The task is to locate the strain along [11-20] under uniaxial stress for which the uniaxial stress of In4Cu7Pd (P-3m1) equals −0.16 GPa, with a tolerance of 0.01 GPa. All runs use PBEsol in VASP. Because the runs were restricted to -1, -0.5, +0.5 and +1 %, intermediate settings are not considered here.

The first run, at −0.5 %, gives −0.12 GPa.

As the result is too high and more stretching needs more tensile stress, the search moves to −1 %. That run gives −0.15 GPa. With −0.15 GPa at −1 %, the target of −0.16 GPa is met, and two runs were needed.